Dependence of the volume per atom of SiGe (Imm2) on biaxial strain in the (001) plane

This section determines the biaxial strain in the (001) plane required for SiGe (Imm2) to reach a volume per atom of 20.9 Å³ within 0.1 Å³. All runs were performed in LAMMPS 22 Jul 2025 at the Tersoff level. The runs are restricted to the settings -2, -1, 0, +1 and +2 %.

An initial calculation at +1 % resulted in 21.6 Å³. As the result is too high and stretching a crystal usually gives it more volume, the search was moved accordingly. With 0 %, 21.3 Å³ was obtained.

A straight line through the last two runs reaches the target at about -1.3 %. The nearest available setting, -1 %, gave 21.0 Å³. This lies within the tolerance, and the search was completed.